Using PBE in VASP, I look for the thickness of a film with (10-10) faces at which the ionisation energy of InAs (wurtzite) equals 5.070 eV, within 0.010 eV. Runs are available at 3.8, 7.6, 11.3 and 15.1 Å and at no other setting.

My first run, at 15.1 Å, gives 4.853 eV. Because the first setting was already the last one available in its direction, a value that is too low leaves me with one side to search. I pick 7.6 Å and obtain 4.929 eV. I keep going the same way, to 3.8 Å, since the last step was right but too short. It yields 5.063 eV. That is within the tolerance, which ends the search.

The following table gathers the runs described above, listed in the order I ran them.

```
thickness (Å)	ionisation energy (eV)
15.1	4.853
7.6	4.929
3.8	5.063
```